# Selecting one of the sheets that contain tin by minimum direct gap

I looked among 13 sheets that contain tin for a minimum direct gap of 0.61 eV, within 0.05 eV. The minimum direct gap was calculated for one candidate after another, with rVV10 in the unnamed code. The table below lists the mean nearest-neighbour distance of each candidate, taken from earlier calculations.

| candidate | form | mean nearest-neighbour distance (Å) |
|---|---|---|
| PtSn2Se3S3 | single layer | 2.5670 |
| Sn3TeSe8 | single layer | 2.7828 |
| Sn4Se7S | 2 layers | 2.7354 |
| MgGeSn2O4 | single layer | 2.0541 |
| SnPb5O6 | 2 layers | 2.3011 |
| SnTe | 2 layers | 3.0273 |
| Sn2AsPCl2 | single layer | 2.4442 |
| PtSnSe4 | 2 layers | 2.6045 |
| SnBiSbTe4 | turned 180°, Te over Bi | 3.1348 |
| Nb2Sn3S10 | single layer | 2.4963 |
| SnS2 | single layer | 2.6189 |
| SnSb2Te4 | 2 layers | 3.1143 |
| GeSnSe2 | single layer | 2.6577 |

I relied on a trend seen in earlier results for sheets that contain tin: where the mean nearest-neighbour distance is larger, the minimum direct gap mostly falls. My first calculation was for PtSn2Se3S3. The result is 1.09 eV. That is too high, so I turned next to a crystal with a larger mean nearest-neighbour distance: Sn4Se7S, whose mean nearest-neighbour distance is 2.7354 Å. It gives 0.62 eV. So this is the crystal that the search was meant to find, reached after two runs.